Among 13 crystals that contain germanium, we look for an electronic permittivity of 5.05, within 0.10. Calculations with PBEsol in the unnamed code test the candidates one after another. From earlier calculations, we already have the band gap for each candidate:

| candidate | band gap (eV) |
|---|---|
| GeO2 (Fd-3m) | 2.8 |
| Zn4SiGe3O12 (R3) | 2.1 |
| Si4GeC5 (I-4) | 1.4 |
| Ba2ZrGeO6 (P4/mmm) | 1.8 |
| TaIrGe (half-Heusler) | 0.9 |
| ZnBeGe2N4 (I-4) | 2.4 |
| HfGeO4 (I4_1/a) | 4.2 |
| GeS2 (I-42d) | 2.4 |
| ZnGeO3 (R3c) | 1.7 |
| SiGeSnN4 (Pm) | 1.7 |
| Li2ZnGeTe2Se2 (P1) | 1.3 |
| Si7GeC8 (Pm) | 1.9 |
| Hf3GeO8 (Immm) | 2.2 |

The choice is guided by earlier results. In crystals that contain germanium, a larger band gap mostly comes with a lower electronic permittivity.

First up: SiGeSnN4, with an electronic permittivity of 5.42. Too high. We move to a larger band gap and pick Ba2ZrGeO6 (1.8 eV). The result is 5.09. The result matches 5.05 within the tolerance. The search among the crystals stops here.